Which of 11 crystals that contain lithium has a formation energy of -2.20 eV/atom, to within 0.10 eV/atom? The formation energy is calculated with LDA in Quantum ESPRESSO 7.5, one candidate at a time. The mean nearest-neighbour distance of every candidate is already known from earlier calculations. The values are these.

```
candidate,mean nearest-neighbour distance (Å)
Li2Zn3Te4 (P-43m),2.6224
KLi4NbO5 (P-1),1.9495
LiIn2Ru (Heusler),2.7505
LiCdPtSn (F-43m),2.7833
LiF (rock salt),1.9512
Li2NbBiO6 (R3),1.9966
Li2NbOsO6 (R3),1.9343
LiAl2Pt (Heusler),2.5916
Li2NbOsSe6 (R3),2.4565
LiF (wurtzite),1.8170
Li2NbOsS6 (R3),2.3340
```

For crystals that contain lithium, earlier results link a larger mean nearest-neighbour distance with a higher formation energy in most cases. That trend steers the choice of candidate. The search starts with LiF (wurtzite), whose formation energy comes out at -3.17 eV/atom. Too low. The next candidate should have a larger mean nearest-neighbour distance, so Li2NbBiO6 (1.9966 Å) is tried. It gives -2.10 eV/atom. This is the crystal that was looked for, so the search ends here.